Calculations with PBE in the unnamed plane-wave code, done for one candidate at a time, are used to find which of 10 crystals of two elements has a density of 2.8 g/cm³, within 0.1 g/cm³.

Already available for all candidates is the mean atomic mass, listed here.

```
candidate         mean atomic mass (u)
Tl2S3 (P4/mmm)                     101
Mo2As (Pnnm)                        89
TiTe2 (rutile)                     101
Ti2Br3 (P-3m1)                      67
Si2Cl (P4/mmm)                      31
TiH5 (P4/nmm)                        9
RbBr (rock salt)                    83
Si4N (Immm)                         25
Cs3C5 (Pm-3m)                       57
Sn3As (P6/mmm)                     108
```

For crystals of two elements, earlier results point to a trend: a higher mean atomic mass mostly comes with a higher density. The choice of candidates follows it. For Sn3As, the first candidate, the result is 5.3 g/cm³. For Cs3C5, chosen for its lower mean atomic mass of 57 u after a result that was too high, the calculation gives 3.0 g/cm³. This is too high, so a crystal with a lower mean atomic mass comes next: Si2Cl, whose mean atomic mass is 31 u. It gives 2.3 g/cm³. In total, three runs were made. The results of those runs and the rule used to choose candidates suggest that the wanted crystal should have a mean atomic mass from 31 u to 57 u. No candidate left untried lies in that range. The closest result was 3.0 g/cm³, for Cs3C5.